## Selection from crystals of three elements by band gap

To find which of 10 crystals of three elements reaches a band gap of 1.491 eV within 0.200 eV, the band gap is calculated for one candidate after another with revPBE+D3(BJ) in Quantum ESPRESSO. Geometries were taken from a prior relaxation with PBEsol. The table below lists the mean atomic mass already known for each candidate.

| candidate | mean atomic mass (u) |
|---|---|
| BAsO4 (I-4) | 24.95 |
| Li2HCl (R-3m) | 12.58 |
| CuBiS2 (Amm2) | 84.16 |
| In2SbP (R3m) | 95.59 |
| NaHO (Pbcm) | 13.33 |
| Al2GaAs3 (Imm2) | 58.08 |
| CaZnO2 (P3m1) | 34.36 |
| NaAgO (I4/mmm) | 48.95 |
| MgZnO2 (Ima2) | 30.42 |
| GaIn2As3 (Imm2) | 87.35 |

For crystals of three elements, previous results link a higher mean atomic mass to a smaller band gap in most cases, which informs the next choice.

Starting with CaZnO2 gives a band gap of 2.440 eV. Since the value is above the target, a candidate with a higher mean atomic mass follows: NaAgO, at 48.95 u. Result: 1.427 eV. It matches the target of 1.491 eV. Search complete after two runs.